For Ti (hcp), the task is to tune the biaxial strain in the (0001) plane until the basal-plane product of resistivity and mean free path is 12.8 ×10⁻¹⁶ Ω m², within 0.1 ×10⁻¹⁶ Ω m². Each setting is calculated with PBEsol in the unnamed plane-wave code. The available settings are -3.6, -2.4, -1.2 and 0 %, and any answer must come from this list.

At 0 %, the starting point, the result is 12.4 ×10⁻¹⁶ Ω m². The first run already used the setting at the end of the range, and its value came out too low. Only settings on one side remain, so the next run used −1.2 %, which gave 12.8 ×10⁻¹⁶ Ω m². That meets the target of 12.8 ×10⁻¹⁶ Ω m² within the tolerance, which ends the search after two runs.